Finding, among crystals of space group P-3m1, a crystal that meets a required volume per atom

We seek, among 11 crystals of space group P-3m1, a crystal with a volume per atom of 22.45 Å³ to within 0.50 Å³. Each candidate is calculated in turn with OFR2, using VASP 6.6.1.

What is known in advance is the mean atomic mass of each candidate, set out below.

\begin{tabular}{lr}
\hline
candidate & mean atomic mass (u) \\
\hline
V3MoC2 & 45.47 \\
Ti3SbO2 & 49.56 \\
Ba3CaRu2Se9 & 91.00 \\
Ba3CaRu2S9 & 62.85 \\
Sr2CaS3 & 51.92 \\
HgPb2SeS2 & 126.35 \\
PdPtTe4 & 135.32 \\
Sc3Sb2S & 68.41 \\
AlCo2Ge2 & 58.02 \\
AlCo2Si2 & 40.20 \\
AlGa2Co2 & 56.86 \\
\hline
\end{tabular}

Among crystals of space group P-3m1, a higher mean atomic mass has mostly gone together with a larger volume per atom in earlier results. The search makes use of this tendency.

A first calculation, for AlCo2Ge2, gives 13.16 Å³. Being too low, this points towards a higher mean atomic mass. The candidate Ba3CaRu2Se9, with a mean atomic mass of 91.00 u, gives 26.16 Å³. As the last result is too high, we move to Sc3Sb2S, whose mean atomic mass is lower at 68.41 u, and obtain 22.14 Å³. This is the crystal that was sought, and the search ends here.